Our target is a mean nearest-neighbour distance of 2.503 Å for Ga2TeSe (single layer), within 0.001 Å. We vary the biaxial strain in its plane and calculate each setting with PBEsol in Quantum ESPRESSO. At present the workflow accepts just the settings -0.5, 0, +0.5 and +1 %.

We begin with a run at 0 %, which gives 2.496 Å.

The current value is too low, and stretching a crystal usually moves its atoms apart. The next run therefore uses +1 % and returns 2.503 Å.

That meets the tolerance, and the search for 2.503 Å ends here.